To pin down the thickness of a film with (001) faces at which ZrO2 (I4_1/amd) had a minimum direct gap of 3.292 eV, within 0.020 eV, a series of PBE runs was made in GPAW. The structures used here had first been relaxed with PBEsol. Only a fixed set of settings was available for the simulations: 5.3, 8, 10.7 and 13.3 Å.

A first calculation at 10.7 Å yielded 3.324 eV. Too high, and with only one point the direction was unknown. A second run at 5.3 Å gave 3.771 eV. The change was in the wrong direction, so 13.3 Å was tried next and gave 3.284 eV. With that, the target of 3.292 eV was met, and the search stopped.